Among 10 crystals of space group P1, which one has an effective hole mass of 0.8 mₑ, within 0.1 mₑ? We calculate the effective hole mass one candidate at a time with PBEsol in GPAW. Earlier calculations provide the band gap for all of the candidates, collected in this table:

```
candidate       band gap (eV)
SiGe2CN4O2               3.50
Al5InAs3P3               1.36
Si2As3PO14               2.75
MgZnCd2Te3S              1.07
Al3Ga4As7                1.03
Zn4Si2GeSnN8             1.87
Rb4B4Se9S3               1.58
Si22GeSn                 0.37
Al3Ga5Te2Se2S4           1.26
Be2SiGeAs3P              0.53
```

So, going by earlier results for crystals of space group P1, a larger band gap mostly means a larger effective hole mass, and that is how the candidate is chosen.

Beginning with Rb4B4Se9S3, we get an effective hole mass of 1.1 mₑ. The value lies above the target. A crystal with a smaller band gap should help, so Al3Ga5Te2Se2S4 (1.26 eV) is next, giving 0.8 mₑ. This is the one we wanted, and the search ends after two runs.